**Data on Cd2TeSe (R3m): strain normal to the plane versus biaxial strain in the (0001) plane**

The search described below seeks the biaxial strain in the (0001) plane at which Cd2TeSe (R3m) has a strain normal to the plane of 0.827 %, within 0.200 %, with every run done with r2SCAN+rVV10 in the unnamed code. Runs are available at -2, -1, +1 and +2 % and at no other settings, which means the setting in question can only be one of these.

The initial run is made at +1 % and gives −0.898 %. It is known that a crystal that is stretched in a plane usually gets thinner across it. With the current value too low, this pointed the search toward −1 %, and the run there gave 0.908 %. The result is within the tolerance of the target, which concludes the search.